### Looking through crystals of space group Pm that contain sulfur for a given minimum direct gap

Which of these 11 crystals of space group Pm that contain sulfur has a minimum direct gap of 1.35 eV, within 0.03 eV? I answered this with HSE06@PBE calculations in GPAW 26.7.0, one candidate after another. The crystal structures were relaxed beforehand with PBE+D3(BJ), not with the method used here.

The candidates and their mean atomic masses, which are already known:

```
candidate      mean atomic mass (u)
WMoS4                            68
W4Se3S5                          94
HfSn3Se4S4                       82
GaIn3Se3S                        85
Mo4Te3Se2S3                      85
Sn2Se3S                          84
Bi3SbTe3S3                      123
SnSeS                            77
ZrHfSe3S                         90
WMo3Se3S5                        72
Bi2Sb2Te2Se3S                   119
```

I rely on a trend seen in earlier results for crystals of space group Pm that contain sulfur: those with a higher mean atomic mass mostly have a smaller minimum direct gap.

I start with GaIn3Se3S, which gives 1.05 eV. Too low, so I move to a lower mean atomic mass and pick SnSeS (77 u). The result is 1.48 eV. The last two results define a straight line that reaches the target at a mean atomic mass of about 79 u. Of the candidates not yet calculated, HfSn3Se4S4 (82 u) is closest, and its result is 1.46 eV. Too high, so I move to a higher mean atomic mass and pick Sn2Se3S (84 u). The result is 1.34 eV. This crystal meets the target within the tolerance, and I stopped after four runs.